### Finding the pressure at which Ba2CaOsO6 (Fm-3m) reaches a wanted maximum atomic spin moment

Problem: at which pressure does the maximum atomic spin moment of Ba2CaOsO6 (Fm-3m) reach 0.503 μB, within 0.020 μB? I answer this with LDA calculations in SIESTA 5.4.2. The geometries come from a prior relaxation with PBE. For the calculations, I am limited to 0, 3, 6 and 12 GPa.

A first run at 0 GPa yields 0.610 μB.

Starting from the extreme setting gave a value that is too high, so I move inward to 3 GPa. The result is 0.510 μB.

This satisfies the tolerance, so no further run is needed.